Among 11 crystals of space group C2/m, the workflow searches for one with a maximum zone-centre phonon frequency without LO shift of 375 cm⁻¹ within 20 cm⁻¹. The maximum zone-centre phonon frequency without LO shift is obtained from PBEsol calculations in the unnamed plane-wave code, one candidate at a time. Earlier calculations provide the mean nearest-neighbour distance for every candidate, as shown in the following table.

```
candidate   mean nearest-neighbour distance (Å)
Ta8Nb2C5                                  2.177
Al2NiRh                                   2.502
LiNbO3                                    1.967
NiCuPd2Sn4                                2.593
ScGaO3                                    1.887
Sc4In3N7                                  2.231
TiTa2Nb2N5                                2.126
Ba6NO3F2                                  2.693
Sc6GaN7                                   2.204
Sc6As2S                                   2.608
AlCuAg                                    2.630
```

In earlier results for crystals of space group C2/m, the maximum zone-centre phonon frequency without LO shift mostly falls as the mean nearest-neighbour distance rises, so that a larger mean nearest-neighbour distance goes with a lower maximum zone-centre phonon frequency without LO shift. The candidates are chosen accordingly. Starting with NiCuPd2Sn4, the calculated maximum zone-centre phonon frequency without LO shift is 236 cm⁻¹. Because the value is too low, the search turns to Al2NiRh, which has a smaller mean nearest-neighbour distance (2.502 Å). The calculation gives 384 cm⁻¹. With this result inside the tolerance, the crystal is identified, and the workflow stops after two runs.